The question addressed is which of 8 crystals of space group P3m1 reaches a band gap of 1.8 eV, within 0.1 eV. The band gap is obtained candidate by candidate from rSCAN calculations in Quantum ESPRESSO. The geometries were taken from an earlier relaxation with PBE.

The following table gives the known mean atomic mass for every candidate.

\begin{tabular}{lr}
\hline
candidate & mean atomic mass (u) \\
\hline
LiAuCl2 & 68.7 \\
HfCuN2 & 67.5 \\
Zn2CdO3 & 48.5 \\
NiRu & 79.9 \\
ScAlN2 & 25.0 \\
MgZnO2 & 30.4 \\
SiC & 20.0 \\
Zn2CdS3 & 56.6 \\
\hline
\end{tabular}

The choice of candidates is guided by earlier results for crystals of space group P3m1, in which a higher mean atomic mass mostly accompanies a smaller band gap.

The first candidate is NiRu, with a calculated band gap of 0.0 eV. As the result falls short of the target, the next candidate should have a lower mean atomic mass. Zn2CdS3, at 56.6 u, is chosen and yields 1.8 eV. This result matches the target within the tolerance, so the crystal is the one being looked for. The search required two runs.